To find which of 8 crystals of three elements came to a volume per atom of 12.966 Å³, within 0.700 Å³, candidates were calculated singly in VASP 6.6.1 with TPSS.

For all candidates, the mean atomic mass was known beforehand:

| candidate | structure | mean atomic mass (u) |
|---|---|---|
| PtIrGe2 | Pmc2_1 | 133.14 |
| CaZrSb2 | R-3m | 93.71 |
| Pb2SeS | P3m1 | 131.36 |
| ZnCd5Se6 | R3 | 91.77 |
| HfMoN | P3m1 | 96.15 |
| GeSnO4 | I4_1md | 42.56 |
| KSbS2 | R-3m | 56.24 |
| CoNiSi2 | Pmm2 | 43.45 |

Earlier results for crystals of three elements showed that those with a higher mean atomic mass mostly had a larger volume per atom, and this guided the choice of candidates.

For the first candidate, GeSnO4, the result was 11.078 Å³. The value lay below the target, so KSbS2, with a higher mean atomic mass (56.24 u), followed. It gave 26.512 Å³. Drawing a straight line through the previous two results pointed to a mean atomic mass of about 44.23 u. Among those left, CoNiSi2 (43.45 u) was closest. Its result was 11.095 Å³. After three runs, the search ended without a match. The results so far and the rule that guided the search placed the mean atomic mass of the wanted crystal between 43.45 u and 56.24 u, but none of the untried candidates fell in that range. The closest result was that of CoNiSi2, at 11.095 Å³.